## Screening crystals of three elements by transverse speed of sound

Among 14 crystals of three elements, the task is to find one with a transverse speed of sound of 3.634 km/s, within 0.060 km/s. Candidates were run with MACE-MPA-0 in MACE, one by one.

Below are the candidates with their mean atomic mass, a property known in advance.

```
candidate,structure,mean atomic mass (u)
Na5In3O4,I4/mmm,43.62
TaSnC2,P-4m2,80.92
HfRuN,P3m1,97.86
ScZrAl,P3m1,54.39
WSiC2,P-4m2,58.99
NiCu4Sn,C2,71.93
MgZn5Se6,P3m1,68.75
Fe2PdPt,C2/m,103.30
Mg2ZrO4,spinel,29.12
In2AsP,R-3m,83.88
Ta3AsP2,Cm,113.29
InCo4Ge3,R3,71.06
ZrZnF6,Fm-3m,33.82
TiVAs,P4/nmm,57.91
```

Earlier data on crystals of three elements point the way here. Those with a higher mean atomic mass mostly show a lower transverse speed of sound.

A first calculation for NiCu4Sn yields a transverse speed of sound of 2.106 km/s.

The result lies below the target. We therefore moved to a lower mean atomic mass and tried Mg2ZrO4 (29.12 u), which gives 3.604 km/s.

With 3.604 km/s, Mg2ZrO4 lies within tolerance, so the search ends after two runs.